One at a time, 12 crystals of space group Imm2 that contain oxygen are calculated with PBE in VASP until one gives a formation energy of -1.493 eV/atom within 0.080 eV/atom. For each candidate, the volume per atom from earlier calculations is shown below.

| candidate | volume per atom (Å³) |
|---|---|
| Sr2OsS2O2 | 18.7 |
| ZrAl2PbO6 | 10.9 |
| TiTa2VO8 | 11.4 |
| LiTiFeO4 | 10.3 |
| TiVO4 | 11.4 |
| Sr2RhS2O2 | 18.7 |
| KNa2AuO2 | 21.2 |
| LaLuAl2O6 | 10.7 |
| ZnCdSnO3 | 16.2 |
| Ge2N2O | 14.2 |
| HfAl2PbO6 | 10.8 |
| TiAl2PbO6 | 10.6 |

The choice of candidates relies on a trend from earlier results for crystals of space group Imm2 that contain oxygen: a larger volume per atom mostly goes with a higher formation energy.

1. We begin with TiTa2VO8, obtaining -2.760 eV/atom.
2. Next is Sr2OsS2O2, whose volume per atom of 18.7 Å³ is larger. Its result is -1.483 eV/atom.

With this, the crystal sought is found after two runs.